## Finding the strain along [010] under uniaxial stress that gives Hf2NbVN4 (C2/m) the right uniaxial stress

This search looks for the strain along [010] under uniaxial stress that brings the uniaxial stress of Hf2NbVN4 (C2/m) to 5.623 GPa, to within 0.600 GPa, using PBEsol in the unnamed code. Runs are available at -1.6, -0.8, +0.8 and +1.6 % and at no other settings.

Starting at +0.8 %, the calculation returns 2.875 GPa. So far the result is too low. Physics offers a guide here: more stretching needs more tensile stress. Following that hint, the next run uses +1.6 % and yields 5.634 GPa. This is within the tolerance of the target value, so no further runs are needed. Judging by interpolation between the runs, exactly 5.623 GPa lies at around +1.597 %.